The task is to find which of 11 crystals that contain lithium reaches a refractive index of 1.8 ±0.1. Candidates are run one by one with PBEsol in the unnamed code. Each candidate's minimum direct gap, from earlier calculations:

| candidate | minimum direct gap (eV) |
|---|---|
| Li4AsH (I4_1/a) | 1.36 |
| LiTaCu2Te4 (P-42m) | 1.41 |
| LiGaSiSe4 (I-4) | 2.71 |
| Li2ClF (P4/mmm) | 6.38 |
| Li6BrClO2 (P4/mmm) | 4.52 |
| LiNbO3 (P4mm) | 2.62 |
| Li2MgSiSe3S (Cm) | 2.51 |
| LiInSe2 (I-42d) | 1.60 |
| LiAsO3 (R-3) | 3.99 |
| LiYS2 (I-42d) | 3.02 |
| Li2TaNbO6 (R-3) | 2.99 |

Among crystals that contain lithium, those with a larger minimum direct gap have mostly had a lower refractive index in earlier results. That guides which candidate to try.

Starting with Li2TaNbO6: 2.4. Above the target. A larger minimum direct gap is tried with Li6BrClO2 (4.52 eV), which gives 1.9. So this one matches 1.8, and the search ends here.